Question: which of 12 films that contain phosphorus has an electron affinity of 3.246 eV, within 0.080 eV? Method: PBEsol in GPAW, one candidate per run.

The table lists the mean nearest-neighbour distance of each candidate, taken from earlier calculations.

<table>
<tr><th>candidate</th><th>crystal structure</th><th>film</th><th>mean nearest-neighbour distance (Å)</th></tr>
<tr><td>Al4As3P(010)</td><td>Cm</td><td>4.0 Å</td><td>2.358</td></tr>
<tr><td>Zn3SbP5(001)</td><td>–</td><td>14 Å, Sb at the surface</td><td>2.256</td></tr>
<tr><td>SiGeP2(010)</td><td>Cm</td><td>3.5 Å</td><td>2.228</td></tr>
<tr><td>Zn3AsP5(001)</td><td>–</td><td>14 Å, As at the surface</td><td>2.240</td></tr>
<tr><td>B3AsP2(11-20)</td><td>P3m1</td><td>8.1 Å</td><td>1.941</td></tr>
<tr><td>Al5As3P2(010)</td><td>Cm</td><td>7.9 Å</td><td>2.374</td></tr>
<tr><td>Al2InP3(010)</td><td>Imm2</td><td>11.9 Å</td><td>2.378</td></tr>
<tr><td>AlIn2P3(100)</td><td>I-4m2</td><td>6.1 Å</td><td>2.449</td></tr>
<tr><td>SrZn2P2(11-20)</td><td>P-3m1</td><td>6.1 Å</td><td>2.496</td></tr>
<tr><td>Al2AsP(11-20)</td><td>P3m1</td><td>11.8 Å</td><td>2.371</td></tr>
<tr><td>BaSrPI(11-20)</td><td>R3m</td><td>9.2 Å</td><td>3.039</td></tr>
<tr><td>NaZnP(100)</td><td>P4/nmm</td><td>8.0 Å</td><td>2.560</td></tr>
</table>

The choice is guided by earlier results for films that contain phosphorus. In these, a larger mean nearest-neighbour distance mostly comes with a smaller electron affinity.

Starting with Zn3AsP5(001) gives 3.466 eV.

Above the target. The search turns to Zn3SbP5(001), whose mean nearest-neighbour distance is 2.256 Å, a larger value. Its result is 3.221 eV.

This is within tolerance. The search ends with Zn3SbP5(001), at 3.221 eV, after two runs.